## Finding the share of In replaced by Ga that gives InS (single layer) a target mean nearest-neighbour distance

We want the mean nearest-neighbour distance of InS (single layer) to come to 2.45 Å, give or take 0.01 Å, and we look for the share of In replaced by Ga that does this. Each run is a PBEsol calculation in GPAW 26.7.0. We can only run the calculation at the following settings: 0, 25, 50 and 75 %.

At 0 %, the starting point, the result is 2.51 Å. With the first run at one end of the range giving too high a value, the search can only continue toward the other end. The next step is 50 %, which yields 2.38 Å. A linear estimate from the last two runs puts the target near 23 %. We run at 25 %, the closest available setting, and get 2.45 Å. With this, we are within the tolerance of the target, and no further runs are needed.